**Tuning the uniaxial stress of AlGa7As5P3 (Cm) by strain along [001] under uniaxial stress**

The aim is to find the strain along [001] under uniaxial stress that gives AlGa7As5P3 (Cm) a uniaxial stress of 3.12 GPa, to within 0.30 GPa. Runs with PET-OMAD-S in UPET 0.3.1 settle the question. Runs are available only at the following settings: -3, -1.5, +1.5 and +3 %.

The first calculation is done at +1.5 % and comes out at 1.57 GPa. Going to +3 % is the natural next step, because the value is too low and more stretching needs more tensile stress. The run at +3 % gives 3.12 GPa. That falls within the tolerance, which completes the search in two runs.